## Search for a target maximum zone-centre phonon frequency without LO shift among crystals that contain tin

Among 13 crystals that contain tin, a crystal with a maximum zone-centre phonon frequency without LO shift within 40 cm⁻¹ of 243 cm⁻¹ is sought. Each candidate is calculated in turn with r2SCAN, using VASP 6.6.1. The table below lists the mean nearest-neighbour distance of each candidate from earlier calculations.

| candidate | structure | mean nearest-neighbour distance (Å) |
|---|---|---|
| ZrTiPd2Sn2 | P-4m2 | 2.7080 |
| Pd3Sn | Cu3Au type | 2.8338 |
| GeSn2C | P-4m2 | 2.3645 |
| SiSn | wurtzite | 2.6002 |
| GeSnO4 | F-43m | 1.7638 |
| BaSnN3 | cubic perovskite | 2.3063 |
| MgSnN2 | R3m | 2.0469 |
| TaSn | P6_3/mmc | 2.7390 |
| SnCN2 | R-3m | 1.5681 |
| Sn2PbTe3 | P-3m1 | 3.2006 |
| Si2GeSn | Pmm2 | 2.4556 |
| BeSnP2 | I-42d | 2.2777 |
| GaSnTe2 | P4/mmm | 3.0687 |

For crystals that contain tin, earlier results indicate that the maximum zone-centre phonon frequency without LO shift is mostly lower where the mean nearest-neighbour distance is larger. The choice of candidates follows this.

Starting with GeSn2C, the result is 480 cm⁻¹. The value is too high, so we turn to SiSn, whose mean nearest-neighbour distance is larger at 2.6002 Å. Its result is 349 cm⁻¹. A straight line through the last two results puts the target at a mean nearest-neighbour distance of about 2.7909 Å. Of the remaining candidates, Pd3Sn comes nearest (2.8338 Å) and gives 198 cm⁻¹. A linear estimate from the last two results places the target near a mean nearest-neighbour distance of 2.7642 Å. The closest remaining candidate is TaSn, at 2.7390 Å, with 232 cm⁻¹. This crystal satisfies the tolerance and is the one looked for, and the search concludes after four runs.